Using PBEsol in the unnamed plane-wave code, we look for the pressure that brings the maximum zone-centre phonon frequency without LO shift of YAl2Si2 (P-3m1) to 414 cm⁻¹, with a tolerance of 2 cm⁻¹. The available settings are limited to 0, 2, 4, 6 and 8 GPa.

At 0 GPa, the first calculation yields 381 cm⁻¹. The value from the first run, made at one end of the range of settings, is too low. The remaining candidates all lie on one side of it. Taking 4 GPa next, we get 405 cm⁻¹. A straight line through the last two runs reaches the target at about 5.5 GPa. The nearest setting available is 6 GPa, which gives 415 cm⁻¹. The result falls within the tolerance, so the search is finished after three runs.

To close this part, the table below shows each of the runs in turn, in the order they were made.

```
pressure (GPa)  max. phonon at Γ, no LO shift (cm⁻¹)
0                                                381
4                                                405
6                                                415
```